### A search among crystals of space group Pmn2_1 for a given maximum zone-centre phonon frequency without LO shift

Which of 8 crystals of space group Pmn2_1 has a maximum zone-centre phonon frequency without LO shift of 274.23 cm⁻¹, to within 8.00 cm⁻¹? To answer this, candidates are calculated one after another with PET-OMat-S, using UPET 0.3.1. The search can draw on the mean atomic mass, which is known for each candidate and listed below.

| candidate | mean atomic mass (u) |
|---|---|
| NbPd2MoSi2 | 76.31 |
| MnCrSi2 | 40.78 |
| TiNiGePb | 96.60 |
| CdGeB2C | 43.73 |
| CoPdGe2 | 77.65 |
| Mn2CoAuP2 | 71.29 |
| NbMnSi2 | 51.00 |
| CoIrSi2 | 76.83 |

Among crystals of space group Pmn2_1, earlier results indicate that a higher mean atomic mass mostly goes with a lower maximum zone-centre phonon frequency without LO shift. The selection of candidates is guided accordingly.

The search started from NbPd2MoSi2, for which the calculated maximum zone-centre phonon frequency without LO shift is 388.06 cm⁻¹. The result lies above the target. Accordingly, CoPdGe2 was selected, whose mean atomic mass of 77.65 u is higher. Its calculation yielded 269.66 cm⁻¹. This crystal meets the requirement, and the search is accordingly closed.